I search for the pressure that gives Sr2ZrTiO6 (P4/mmm) a mean nearest-neighbour distance of 2.1086 Å (tolerance 0.0030 Å), calculating with PBE in VASP 6.6.1. The settings available to me are 0, 5, 10 and 15 GPa, and no others.

Starting point: 0 GPa, giving 2.1660 Å. Pressure usually brings the atoms closer together. With the current value too high, that points me to 5 GPa, and the run there gives 2.1447 Å. A straight line through the last two runs reaches the target at about 13.5 GPa. The nearest available setting is 15 GPa, which gives 2.1090 Å. Close enough to 2.1086 Å. I stop the search after three runs.